Screening crystals of space group R3m that contain copper by their bulk modulus

Out of 12 crystals of space group R3m that contain copper, we look for a crystal whose bulk modulus comes to 102 GPa, allowing 5 GPa. Its bulk modulus is computed candidate by candidate with PET-OMat-S in UPET 0.3.1.

From earlier calculations, we know the formation energy of each candidate. The values are collected in the table below.

```
candidate   formation energy (eV/atom)
Li4CuAgBi2                     -0.3056
Li4CuAgAs2                     -0.4733
InCuSe2                        -0.3933
TiAl2Cu                        -0.0876
AlCu3Pt                        -0.1198
CuSnTeSe                       -0.1637
Co2Cu2Pt                        0.0954
Li4In2CoCu                     -0.1245
Li4CuAuSb2                     -0.4759
Hf2CoCuGe2                     -0.5184
CoCu2Pt2                       -0.0561
MgCuSe2                        -0.6033
```

In earlier results for crystals of space group R3m that contain copper, a higher formation energy has mostly been accompanied by a higher bulk modulus. We use this trend to decide which of the candidates to examine.

The first candidate is Co2Cu2Pt, and its bulk modulus comes out as 177 GPa. Because the last value is too high, the next candidate should have a lower formation energy. CuSnTeSe, at -0.1637 eV/atom, is chosen and yields 58 GPa. A straight line through the last two results puts the target at a formation energy of about -0.0679 eV/atom. Of the candidates left, CoCu2Pt2 comes nearest, at -0.0561 eV/atom, and it gives 188 GPa. The linear estimate based on the two most recent results is a formation energy of about -0.1273 eV/atom. Li4In2CoCu comes closest among the remaining crystals, at -0.1245 eV/atom, and gives 51 GPa. If the last two results are joined by a straight line, the target falls at a formation energy of about -0.0990 eV/atom. The nearest candidate still available is TiAl2Cu, at -0.0876 eV/atom, with a result of 101 GPa. This crystal is therefore the one the search was looking for.